# Finding a wanted maximum zone-centre phonon frequency without LO shift within crystals that contain nitrogen

The target was a maximum zone-centre phonon frequency without LO shift of 396 cm⁻¹, within 20 cm⁻¹, among 11 crystals that contain nitrogen. Calculations used MACE-MPA-0 in MACE, one candidate at a time.

Earlier calculations had already given the mean nearest-neighbour distance for every candidate. These values are shown in the table.

```
candidate	mean nearest-neighbour distance (Å)
LaSc6AlN8 (Pmm2)	2.2080
Zn2Co6BN (P4/mmm)	2.0191
TaGaN2 (P3m1)	1.9784
B2AsN (R3m)	1.7106
MnSnPN (P3m1)	2.0645
CrMoN2 (R-3m)	2.1056
Ti5NbC2N2 (C2)	2.0985
Al2GaBN4 (P3m1)	1.7772
ZrTaN2 (P-3m1)	2.2415
Ta4NbMoC2N4 (P3m1)	2.2149
Sc5Ga2N7 (C2/m)	2.1933
```

The search drew on earlier results for crystals that contain nitrogen, in which a larger mean nearest-neighbour distance mostly coincided with a lower maximum zone-centre phonon frequency without LO shift.

1. The search began with Sc5Ga2N7, which gave 610 cm⁻¹.
2. The result lay above the target. The next candidate, ZrTaN2, had a larger mean nearest-neighbour distance (2.2415 Å) and gave 396 cm⁻¹.

It matched 396 cm⁻¹ within the tolerance, which identified it as the crystal looked for. The search took two runs.